Calculations in the unnamed code with PBEsol are used here. They should find the biaxial strain in the (001) plane at which MoSi2 (I4/mmm) reaches a c-axis product of resistivity and mean free path of 36.21 ×10⁻¹⁶ Ω m², within 0.90 ×10⁻¹⁶ Ω m². We may pick from -2.4, -1.2, 0, +1.2 and +2.4 %. No other setting can be run.

First try: 0 %. This gives 41.35 ×10⁻¹⁶ Ω m². Above target. To learn which way to move, a second run is made at -1.2 %. It gives 36.60 ×10⁻¹⁶ Ω m². It meets the tolerance. In total the search took two runs.